**The thickness of a film with (110) faces at which PdPtSi (half-Heusler) reaches a given mean nearest-neighbour distance**

To find the thickness of a film with (110) faces at which PdPtSi (half-Heusler) has a mean nearest-neighbour distance of 2.4404 Å (within 0.0010 Å), calculations were run with PBE using VASP. Calculations exist at 4.1, 6.1, 8.1 and 10.1 Å. Settings in between were not run.

Starting at 10.1 Å, the calculation gives 2.4458 Å. The first run used a setting at one end of the available range, and its value came out too high. Only settings on one side of it remain, so the next run uses 6.1 Å. It gives 2.4295 Å. The target lies between the results at 6.1 Å and 10.1 Å, so the next run is at 8.1 Å, between the two. It gives 2.4398 Å. The result is within the tolerance, so the search stops here.